Our aim is a minimum optical phonon frequency of 117.3 cm⁻¹ for BaAlGeH (P3m1), within 0.9 cm⁻¹. The setting to vary is the pressure, and each run is a PBEsol calculation in CP2K. Runs can be done at 0, 2, 4 and 8 GPa, but not at any setting in between or beyond.

Our starting point is 0 GPa, which gives 110.8 cm⁻¹. The value from the first run, taken at one end of the settings, is too low. Settings on one side are all that is left to try. Next comes 4 GPa, giving 122.7 cm⁻¹. A straight line through the last two runs reaches the target at about 2.2 GPa. The nearest available setting is 2 GPa, which gives 117.6 cm⁻¹. That falls close enough to 117.3 cm⁻¹, and the search is done.